Calculations with PBEsol in Quantum ESPRESSO 7.5 are used to determine the share of Ga replaced by Al at which the formation energy of ScGa3O6 (Cm) equals -2.475 eV/atom, within 0.060 eV/atom. Runs can be performed at 0, 33.3, 66.7 and 100 %, and at no other setting.

A first calculation at 100 % gives -3.124 eV/atom.

The first run used the extreme setting at one end of the available range, and its value was already too low. Only settings on one side of it could therefore raise the value, and the next run used 66.7 %, which gave -2.834 eV/atom.

From a straight line through the two latest runs, the target lies at about 25 %. The nearest setting available is 33.3 %. It gives -2.575 eV/atom.

Not far enough yet, though in the right direction. At 0 %, further along, the result is -2.291 eV/atom.

The target of -2.475 eV/atom falls between the results for 0 % and 33.3 %, which are neighbouring settings. Both results miss it by more than the tolerance. The nearest is 33.3 %, which gives -2.575 eV/atom. On a straight line between the two, the target corresponds to roughly 22 %.